For In2Ge2O7 (C2/m), the task is to tune the biaxial strain in the (001) plane until the minimum direct gap is 1.92 eV to within 0.01 eV. The calculations were done with PBEsol in GPAW. Only 0, +0.5, +1 and +1.5 % are available as settings for the runs, so intermediate values can't be checked directly.

The first setting tried is 0 %, which gives 1.96 eV. Since the first run used an extreme setting and its value was too high, the search can only move one way from there. The next run, with +0.5 %, gave 1.92 eV. Good enough, as it's inside the tolerance, and the search ends there.